# The lattice thermal conductivity at 300 K of SiC (zinc blende) and the pressure needed to hit the target

The question was what pressure brings the lattice thermal conductivity at 300 K of SiC (zinc blende) to 574.9 W/(m K), give or take 9.0 W/(m K). I searched for the answer with PBEsol in ABINIT. Any run I do has to be at one of 0, 5, 10 and 15 GPa, as no other settings are possible.

At 5 GPa, the first result was 520.5 W/(m K).

That is too low, and from one run I couldn't tell which way to go, so I tried 15 GPa next. It gave 640.5 W/(m K).

From a linear estimate based on the last two results, the target should lie near 9.5 GPa. I ran the closest available setting, 10 GPa, and got 579.3 W/(m K).

Close enough to the target, so I stopped here.